Finding the biaxial strain in the (0001) plane at which Al2GaN3 (P-3m1) reaches a given volume per atom

In this exercise we look for the biaxial strain in the (0001) plane at which Al2GaN3 (P-3m1) has a volume per atom of 8.87 Å³, within 0.03 Å³. The calculations are done with PBE in Quantum ESPRESSO. Only the settings -1.2, 0, +1.2 and +2.4 % are open to calculation, so the search proceeds over this list alone.

A first calculation at +1.2 % yields 9.08 Å³.

At this stage the value is too high. It is known that stretching a crystal usually gives it more volume, and so the setting 0 % should bring the value closer to the target. The run gives 8.88 Å³. Since this is close enough to the target of 8.87 Å³, no further runs are needed.